Setting the mean nearest-neighbour distance of NaBr (rock salt) by variation of share of Na replaced by Li

The aim was to find the share of Na replaced by Li at which the mean nearest-neighbour distance of NaBr (rock salt) reached 2.7582 Å, within 0.0100 Å. This was determined by calculations with PBE in VASP. The calculations were restricted to 0, 25, 50, 75 and 100 %, and no other settings were available.

Starting at 25 %, the calculation gave a value of 2.9640 Å. The value was above the target. To establish the direction of change, a second run was made at 50 %, and it gave 2.9027 Å. The change was in the right direction but insufficient, so the setting was moved on to 75 %, which gave 2.8347 Å. Continuing in the same direction, the next calculation was carried out at 100 % and gave 2.7534 Å. As this was within the tolerance, the search stopped at that point.